### Finding the share of Na replaced by Li that gives NaI (rock salt) a chosen transverse speed of sound

At what share of Na replaced by Li does NaI (rock salt) reach a transverse speed of sound of 1.60 km/s, to within 0.02 km/s? Calculations with PBEsol in VASP answer this. Only the settings 0, 25, 75 and 100 % are available for runs.

The search begins with a run at 100 %, giving 1.87 km/s.

The first run used the setting at one end of the range, and its value came out too high. That leaves only the settings on one side, so 75 % is tried next. It gives 1.76 km/s.

A linear estimate from the last two runs gives about 39 %. The nearest setting we can use is 25 %, and it yields 1.61 km/s.

This is within tolerance. The answer is 25 %, where the value is 1.61 km/s, found after three runs.